Search over 11 crystals of space group R3m that contain phosphorus for a density of 4.17 g/cm³, to within 0.08 g/cm³. Calculations: MACE-MPA-0 in MACE 0.3.16, one crystal at a time. Each candidate's mean atomic mass, known beforehand, is listed below.

```
candidate	mean atomic mass (u)
Ga5As2P2N	57.4
Cs4ZnAsP	100.4
Ga4InP5	54.9
GaIn4As2P3	77.2
In5As4P	90.5
Al4Ga3P7	38.1
SnPbBiP	141.5
Ga2In2AsP3	67.1
ZnSnAsP	72.5
Al4Sb3As3P4	58.7
AlB4PN4	15.7
```

Within crystals of space group R3m that contain phosphorus, earlier results suggest that a higher mean atomic mass mostly means a higher density. Candidates picked with that in mind.

1. For GaIn4As2P3, taken first, the calculated density is 4.79 g/cm³.
2. Going to a lower mean atomic mass because the value is too high: Ga5As2P2N, mean atomic mass 57.4 u, result 4.76 g/cm³.
3. Too high, so next a crystal with a lower mean atomic mass: Al4Ga3P7 (mean atomic mass 38.1 u), which gives 3.04 g/cm³.
4. A straight line through the last two results puts the target at a mean atomic mass of about 50.8 u. Nearest of those left is Ga4InP5, at 54.9 u, and it gives 4.13 g/cm³.

This is the crystal sought (target 4.17 g/cm³). Search stopped after four runs.